A search over the shear strain between [100] and [001] for a target onset of strong absorption of BaTiO3 (P4mm)

For BaTiO3 (P4mm), I determine with r2SCAN (shifted to the MN15 gap) calculations in VASP the shear strain between [100] and [001] at which the onset of strong absorption comes to 5.941 eV within 0.020 eV. I could only run calculations at 0, +1.8, +3.6 and +5.4 %, so the answer is restricted to these settings.

I begin at 0 %, where I find 5.737 eV. My first result, obtained at one limit of the settings, was below the target. With only one direction left to explore, I ran +1.8 % next and obtained 5.938 eV. This is close enough to 5.941 eV to meet the tolerance, and I stopped there.